Adjusting biaxial strain in the (0001) plane to reach a target band gap in Al2SbP (R3m)

For Al2SbP (R3m), the biaxial strain in the (0001) plane is varied until the band gap comes to 1.129 eV within 0.005 eV, with each run calculated by HSE06 in VASP. Relaxation of the structures had been done with PBE before this step. We can run the calculations at -1, -0.5, 0, +0.5 and +1 %, and at no other settings.

Starting at 0 %, the calculation gives 1.079 eV. The result lies below the target. To find out which way to move, a second run is made at +1 %, giving 1.026 eV. The linear estimate through the last two points is about -0.94 %. At -1 %, the nearest setting available, the result is 1.126 eV. Here the result falls within the tolerance around the target 1.129 eV, and the search ends.